**Search over share of Ge replaced by Si for a target mean nearest-neighbour distance of Ge (R-3)**

At which share of Ge replaced by Si does Ge (R-3) reach a mean nearest-neighbour distance of 2.360 Å, within 0.002 Å? This is determined by calculations with r2SCAN in GPAW. Runs exist for 0, 12.5, 50, 87.5 and 100 % only. Other settings are not covered.

At 50 %, the first calculation yields 2.395 Å. This is too high. A single run does not show which direction lowers the value, so a second run is made at 0 %. It gives 2.466 Å. Fitting a straight line to the last two results puts the target near 75 %. The run at 87.5 %, the closest available setting, gives 2.359 Å. That lies within the tolerance, so no further runs are made.

For reference, the complete list of runs follows, ordered by time of execution.

```
share replaced (%)	mean nearest-neighbour distance (Å)
50	2.395
0	2.466
87.5	2.359
```